**Adjusting the strain along [0001] under uniaxial stress to give GaInP2 (R3m) a chosen volume per atom**

For GaInP2 (R3m), the task is to find the strain along [0001] under uniaxial stress at which the volume per atom comes to 23.827 Å³, give or take 0.010 Å³. The runs were done with PW91 in GPAW. Since the calculations can only be done at 0, +0.5, +1 and +1.5 %, the question really comes down to which of these settings gets closest.

The first run, at +0.5 %, gives 23.794 Å³. The current result is too low, and stretching a crystal usually gives it more volume. Putting those two together, the next setting to try was +1.5 %. It gave 23.934 Å³. With the target somewhere between +0.5 % and +1.5 %, the obvious next setting is +1 %. The result is 23.864 Å³. Between +0.5 % and +1 % there is no setting left to try, and neither result is within the tolerance of the target. The target, 23.827 Å³, lies between them. The nearest result is that of +0.5 %, 23.794 Å³, and a linear interpolation puts the crossing at about +0.74 %.